At which biaxial strain in the (100) plane does MnFeNi2 (Pmmm) have a density of states near the Fermi level of 0.988 states/eV per atom, within 0.006 states/eV per atom? We answer this question with PBEsol calculations in FLEUR. The crystal structures come from an earlier relaxation with PBE. We can only run the calculations at -2, -1, 0, +1 and +2 %.

We start at 0 % and obtain 0.908 states/eV per atom. The value lies below the target. Since a single run does not tell us the direction, we try +2 % next and obtain 0.871 states/eV per atom. The direction of the last step is wrong, so we go to the other side, to -2 %, where the result is 0.991 states/eV per atom. This lies within the tolerance of the target, so the search ends after three runs. Interpolation between the runs places the exact value of 0.988 states/eV per atom at about -1.93 %.